Calculations with PBEsol in the unnamed code are made one candidate at a time to find which of 12 films with (001) faces that contain oxygen has an electron affinity of 2.46 eV, within 0.20 eV.

For each candidate, the band gap from previous calculations is given in the table below.

| candidate | crystal structure | film | band gap (eV) |
|---|---|---|---|
| LiAlO2(001) | P4_12_12 | 14.1 Å | 3.9 |
| ZrO2(001) | Pnma | 14.5 Å | 3.8 |
| Th2CeO6(001) | Immm | 17.5 Å | 1.8 |
| ThGeO4(001) | I4_1/a | 8.6 Å | 3.8 |
| SnO2(001) | Pbcn | 10.5 Å | 0.6 |
| SrCoGe2O6(001) | C2/c | 5.3 Å | 0.3 |
| GdScO3(001) | Pnma | 10.9 Å | 2.8 |
| Ba2CuP2S2O6(001) | – | 13 Å, S at the surface | 0.2 |
| YGaO3(001) | C2/m | 6.0 Å | 2.2 |
| BeO(001) | P4_2/mnm | 12.1 Å | 5.5 |
| Ba2CuP2O8(001) | C2/m | 19.8 Å | 0.4 |
| HfO2(001) | Pbca | 15.2 Å | 3.7 |

The choice of candidates follows a trend seen in earlier results for films with (001) faces that contain oxygen, where a larger band gap mostly goes with a smaller electron affinity.

The first candidate is ThGeO4(001), with a calculated electron affinity of 3.02 eV.

Since the value exceeds the target, a crystal with a larger band gap is chosen next. This is LiAlO2(001), at 3.9 eV, which gives 2.45 eV.

This crystal therefore meets the criterion, and the search stops after two runs.